I search for the strain along [100] under uniaxial stress that brings the density of states near the Fermi level of CaHfNi4Si4 (C2/m) to 0.576 states/eV per atom ± 0.005 states/eV per atom, calculating with PBE in CP2K 2026.2. I used structures that had already been relaxed with PBEsol. Runs are available at -2, -1, 0, +1 and +2 % and at no other settings.

Run one, at -2 %: 0.562 states/eV per atom.

My first run used the setting at one end of the range, and its result came out too low. That leaves only settings on one side, so I ran -1 % next, which gives 0.586 states/eV per atom.

Outcome: no suitable setting. -2 % and -1 % are neighbouring settings whose results enclose 0.576 states/eV per atom, but each misses the tolerance. Best of the two is -1 % (0.586 states/eV per atom). By linear interpolation the target would be met at about -1.4 %.